I looked for a crystal among 10 crystals of space group P3m1 that contain silicon with a density of states near the Fermi level of 0.16 states/eV per atom, give or take 0.01 states/eV per atom. Each candidate was calculated in turn with r2SCAN in GPAW 26.7.0. For each candidate, the volume per atom from earlier calculations is as follows.

| candidate | volume per atom (Å³) |
|---|---|
| CoNi3SiGe | 11.01 |
| ZrHfSiN3 | 10.50 |
| SiGe5Sn2 | 25.31 |
| CoNiPdSi6 | 13.77 |
| Si7C | 17.72 |
| NbSiC2 | 12.19 |
| WMoSi2C4 | 11.50 |
| Si7Sn | 21.80 |
| ZrSi3Ge3C | 19.90 |
| Hf2WSiC4 | 13.74 |

In earlier results for crystals of space group P3m1 that contain silicon, the density of states near the Fermi level is mostly lower when the volume per atom is larger. This trend guides the choice.

The search starts at ZrSi3Ge3C, whose density of states near the Fermi level is 0.06 states/eV per atom.

That is too low, so next is a crystal with a smaller volume per atom: CoNiPdSi6, with 13.77 Å³. It gives 0.16 states/eV per atom.

This crystal is the match, and the search is finished after two runs.